Among 15 crystals that contain molybdenum, we search for one with a formation energy of -0.2089 eV/atom, within 0.0200 eV/atom. Candidates are calculated one at a time with r2SCAN in GPAW.

The mean nearest-neighbour distance of each candidate is known from earlier calculations:

```
candidate          mean nearest-neighbour distance (Å)
W3MoSi7Ge (Amm2)                                 2.593
Ta2VMoC4 (C2/m)                                  2.163
WMo3Si8 (C2/m)                                   2.588
Ru3MoGe4 (R3)                                    2.450
WMoPb2O8 (I-4)                                   1.915
TiMo (Cmme)                                      2.671
Ti3MoSi8 (Amm2)                                  2.485
VMoGe3As (Cm)                                    2.622
WMo2Si6 (C222)                                   2.559
W2MoSi4Ge2 (C2/m)                                2.598
CrMoSiC (R3m)                                    2.149
NbMoC2 (P4/mmm)                                  2.209
NbMoCN (P4/mmm)                                  2.182
Zn3MoN4 (Pmn2_1)                                 1.918
Mo3Sb2 (R-3m)                                    2.756
```

Among crystals that contain molybdenum, a larger mean nearest-neighbour distance has mostly gone with a higher formation energy in earlier results. The search uses this as a guide.

We start with Mo3Sb2, which gives 0.0936 eV/atom. Too high, so we move to a smaller mean nearest-neighbour distance: WMo3Si8, with 2.588 Å, gives -0.4230 eV/atom. Linear estimation from the last two results suggests a mean nearest-neighbour distance near 2.658 Å. Among the remaining crystals, TiMo with 2.671 Å is closest and gives -0.0111 eV/atom. By a straight line through the two latest results, the target lies near a mean nearest-neighbour distance of 2.631 Å. VMoGe3As, at 2.622 Å, is nearest and gives -0.1229 eV/atom. Since the value exceeds the target, W3MoSi7Ge follows, with a smaller mean nearest-neighbour distance (2.593 Å) and a result of -0.2844 eV/atom. Too low, so we move to a larger mean nearest-neighbour distance: W2MoSi4Ge2, with 2.598 Å, gives -0.2113 eV/atom. The result is within tolerance, and the search ends with this crystal after six runs.